We are looking for a crystal among 17 crystals of four elements whose band gap is 1.87 eV, give or take 0.20 eV. Each candidate is calculated separately with r2SCAN in GPAW. The table below lists the formation energy of each candidate, taken from earlier calculations.

| candidate | structure | formation energy (eV/atom) |
|---|---|---|
| AlGaBi2Sb4 | I-42m | 0.09 |
| Ti3Cu5IrW | Amm2 | -0.09 |
| CaCr4CoO8 | F-43m | -2.34 |
| TiTaNb2Co8 | R3m | -0.05 |
| CaTiAl2O6 | R32 | -3.11 |
| SiSnPb2As4 | I-4 | 0.01 |
| MgZnCd2O4 | Pm | -1.69 |
| Mg4ScAlO7 | P6_3/mmc | -3.13 |
| TaNbW5Mo | R3m | -0.07 |
| AlGa2In3As6 | Cm | -0.43 |
| Ta3Nb3C2S4 | P-3m1 | -0.66 |
| HfW2MoSi5 | Cm | -0.21 |
| TaNbAg2O6 | C2 | -2.11 |
| CdCu2SiTe4 | Ama2 | -0.21 |
| SrCaZr2O6 | P4mm | -3.51 |
| MgZn5Se3S3 | P3m1 | -1.03 |
| AlInSn4N2 | P-6m2 | 0.41 |

Earlier results for crystals of four elements show that those with a higher formation energy mostly have a smaller band gap. We use this to guide the choice.

1. First we calculate SrCaZr2O6 and get 3.84 eV.
2. We are above the target. The next crystal, MgZnCd2O4, has a higher formation energy (-1.69 eV/atom) and gives 0.93 eV.
3. Fitting a straight line to the last two results gives a formation energy of about -2.28 eV/atom. The best match left is CaCr4CoO8 (-2.34 eV/atom), which comes out at 1.73 eV.

Its value is close enough to 1.87 eV, which makes it the crystal we wanted. The search took three runs.